This section determines, by HISS calculations in the unnamed code, the pressure for which the mean nearest-neighbour distance of CoNi2RuSi8 (R-3m) is 2.2623 Å, within 0.0020 Å. The setting can take only the values 0, 3, 6, 9 and 12 GPa, and no others are available for calculation.

A first calculation at 0 GPa gives a value of 2.3035 Å. At this stage the result was too high. It is known that pressure usually brings the atoms closer together. Accordingly, the search moved to 6 GPa, where the calculated value was 2.2814 Å. A straight line through the last two runs reaches the target at about 11.2 GPa. The nearest available setting, 12 GPa, gives 2.2613 Å. This satisfies the tolerance. In total the search comprised three runs.